**Matching a target mean nearest-neighbour distance within crystals of four elements**

Which of these 10 crystals of four elements has a mean nearest-neighbour distance of 2.67 Å, within 0.03 Å? I calculate the mean nearest-neighbour distance one candidate at a time, with PET-OMat-S in UPET.

I already have the mean atomic mass for each candidate. It is listed here:

```
candidate	mean atomic mass (u)
TiTaAl2Co4 (P4/mmm)	64.8
AlRu2BiO6 (R3)	53.4
Ga3In2Sb3As2 (Cm)	95.4
Ga3In2Sb4P (R3m)	95.7
Cd5TeSe2S2 (R-3m)	91.2
MgHfTlAg (F-43m)	128.8
AlGa2AsN4 (P-4m2)	37.2
TaAgIrMo (Pmm2)	144.2
NiCuSbAs (P3m1)	79.7
InBSbAs (R3m)	80.6
```

Among crystals of four elements, a higher mean atomic mass has mostly gone with a larger mean nearest-neighbour distance in earlier results. This guides my choice.

NiCuSbAs comes first. It gives 2.49 Å.

That is below the target. Next is Ga3In2Sb4P, with a higher mean atomic mass of 95.7 u. Result: 2.65 Å.

So this is the one, and I stop here.